### Finding the biaxial strain in the (0001) plane at which Ga2In2Se3S (P3m1) reaches a target in-plane stress

At which biaxial strain in the (0001) plane does the in-plane stress of Ga2In2Se3S (P3m1) reach 1.17 GPa, within 0.20 GPa? Calculations with r2SCAN+D3(BJ) in VASP answer this. Runs can only be done at -2, -1, +1 and +2 %. Nothing in between is available.

The search begins at -2 %, with a result of -2.24 GPa. We know that more stretching needs more tensile stress. With the value so far too low, the next setting to try is +1 %. It gives 1.04 GPa. This lies within the tolerance, and the search ends.